Finding the biaxial strain in the (001) plane that gives NbIr2RuO8 (Cmm2) a chosen volume per atom

Which biaxial strain in the (001) plane yields a volume per atom of 11.355 Å³ (within 0.010 Å³) for NbIr2RuO8 (Cmm2)? We answer with SevenNet-l3i5 calculations in SevenNet 0.13.0. Runs are possible at -1, -0.5, 0, +0.5 and +1 %, and at no other setting.

The search begins at 0 %, which gives 11.248 Å³.

The current result is too low. We use the fact that stretching a crystal usually gives it more volume and choose +0.5 % as the next setting. This run gives 11.307 Å³.

A linear estimate puts the target at about +0.91 %. The closest available setting is +1 %, which yields 11.362 Å³.

This matches the target 11.355 Å³ within the tolerance, so no further run is needed. The search uses three runs.